# Finding the pressure at which GaP (zinc blende) reaches a target shortest interatomic distance

We look for the pressure that brings the shortest interatomic distance of GaP (zinc blende) to 2.05 Å (tolerance 0.02 Å), using PBE in the unnamed plane-wave code. Runs are possible only at -2, -1, 0, 7, 15, 30, 50, 75 and 100 GPa.

The first try uses 0 GPa and yields 2.38 Å. With the value too high, the search turns to 50 GPa, because pressure usually brings the atoms closer together. The run gives 2.14 Å. A straight line through the last two results puts the target at roughly 68.8 GPa. At 75 GPa, the nearest setting available, the value is 2.08 Å.

The result moves closer but still misses the target. A run further on, at 100 GPa, gives 2.04 Å. This meets the target: at 100 GPa, the value is 2.04 Å, after four runs. Interpolation between the runs gives about 93.75 GPa for exactly 2.05 Å.